I am looking for a crystal among 12 crystals that contain magnesium whose formation energy is −0.817 eV/atom, within 0.090 eV/atom. Each candidate is calculated in turn with PBE in GPAW 26.7.0.

Earlier calculations provide the volume per atom for all candidates, listed here.

```
candidate    structure  volume per atom (Å³)
Mg6Zn3CdO10         Pm                 10.18
MgHf11Si8         P4/m                 18.16
Mg2GeSnO6           R3                 10.68
Mg4SiSnO8         P2/m                 10.33
Mg3BiSb           C2/m                 27.46
MgZn2SnO4        P-42m                 13.96
Mg2SeS           P-4m2                 24.90
Li4Mg2GaAu         R3m                 17.24
MgZn2TeSe2        P3m1                 26.69
MgHfAl2O6          R32                  9.70
MgAl2GeC          P3m1                 15.77
CaMg2         P6_3/mmc                 28.25
```

For crystals that contain magnesium, those whose volume per atom is larger have mostly had a formation energy that is higher as well, according to earlier results. That guides which candidate comes next. Mg4SiSnO8 is calculated first and gives −2.391 eV/atom. Since the value is too low, a larger volume per atom is needed. MgHf11Si8 has 18.16 Å³ and gives −0.741 eV/atom. That matches the target of −0.817 eV/atom, and the search stops after two runs.